**Thickness of a film with (11-20) faces required for a target minimum direct gap in AlInP2 (R3m)**

This section finds, by PBE calculations in Quantum ESPRESSO 7.5, the thickness of a film with (11-20) faces at which the minimum direct gap of AlInP2 (R3m) comes within 0.03 eV of 1.72 eV. Calculations are available only at 4, 8.1, 12.1 and 16.2 Å.

Starting at 16.2 Å, the value obtained is 1.51 eV. The value from the first run, taken at the outermost setting, was too low. This left one side of the range open, and 12.1 Å was tried next, with the result 1.58 eV. The value moved toward the target without reaching it, so the setting is taken further, to 4 Å. Result: 2.15 eV. With the target between the values at 4 Å and 12.1 Å, the next setting is 8.1 Å, giving 1.74 eV. The deviation from the target 1.72 eV is within the tolerance, so the search stops here.